**Setting biaxial strain in the (001) plane so that Pd3Sn (Cu3Au type) has the wanted mean nearest-neighbour distance**

LDA calculations in VASP are used to find the biaxial strain in the (001) plane at which Pd3Sn (Cu3Au type) has a mean nearest-neighbour distance of 2.77 Å, to within 0.01 Å. Only the settings -3, -2, -1 and 0 % are open for runs.

Initial setting 0 % gives 2.79 Å. So far the result is too high. Because stretching a crystal usually moves its atoms apart, the search moves to −2 %. The result there is 2.73 Å. On a straight line through the last two runs, the target falls at about −0.7 %. The run at −1 %, closest to that, gives 2.76 Å. This meets the target within the tolerance, and no further runs are needed.